### Target density of Ga3In3Sb5P (Pm): scan over strain along [001] under uniaxial stress

We searched for the strain along [001] under uniaxial stress that brought the density of Ga3In3Sb5P (Pm) to 5.37 g/cm³, within 0.01 g/cm³, using r2SCAN calculations in VASP. The available settings were 0, +0.8, +1.6 and +2.4 %, and no runs were made at other values.

At 0 %, the first calculation gave 5.44 g/cm³. The value at that point was too high. Since stretching a crystal usually lowers its density, the next run used +1.6 %, which gave 5.39 g/cm³.

Drawing a straight line through the last two results gave about +2.24 % for the target. The run at +2.4 %, the nearest possible setting, gave 5.36 g/cm³. That met the target: at +2.4 %, the result was 5.36 g/cm³, after three runs in total.